At which pressure does SrO (CsCl type) reach a density of 6.61 g/cm³, within 0.05 g/cm³? We answer that by running MACE-MPA-0+D3(BJ) calculations in MACE. We can only run it at 0, 5, 10, 15 and 20 GPa, so those are the settings to pick from.

The first run, at 15 GPa, gives 6.39 g/cm³. So far the result is too low. The physics helps here: pressure raises the density. Following that, we pick 20 GPa, which comes out at 6.59 g/cm³. This result meets the target within the tolerance, and with two runs made, we're finished.